## Band gap as a selection criterion for crystals of three elements

Among 11 crystals of three elements, one is sought whose band gap lies within 0.1 eV of 1.5 eV. The band gap is obtained candidate by candidate from PBE+D3 calculations in CP2K. The geometries were taken from an earlier relaxation with PBEsol.

For all candidates the mean atomic mass is available in advance:

| candidate | mean atomic mass (u) |
|---|---|
| AlGaO3 (Cm) | 28.9 |
| GeSn2C (Pmn2_1) | 80.5 |
| CaCdO2 (P4/mmm) | 46.1 |
| AlGa4N5 (R3m) | 37.6 |
| Al2Ga3P5 (R3m) | 41.8 |
| GaIn2N3 (P3m1) | 56.9 |
| SiGeO4 (Pc) | 27.5 |
| In2SbP (R3m) | 95.6 |
| Si2GeSn5 (I-42m) | 90.3 |
| Al3As2P (Cm) | 43.6 |
| GaInSb2 (P3m1) | 107.0 |

For crystals of three elements, earlier calculations indicate that the band gap is mostly smaller where the mean atomic mass is higher. The selection of candidates follows this trend.

For AlGa4N5, the first candidate, the band gap comes out at 2.1 eV.

The value lies above the target, so CaCdO2, whose mean atomic mass of 46.1 u is higher, is calculated next, giving 0.4 eV.

A linear estimate from the last two results places the target near a mean atomic mass of 40.6 u. The closest remaining candidate is Al2Ga3P5, at 41.8 u, which yields 1.6 eV.

With the target of 1.5 eV met within the tolerance, the search ends here, after three runs, with this crystal.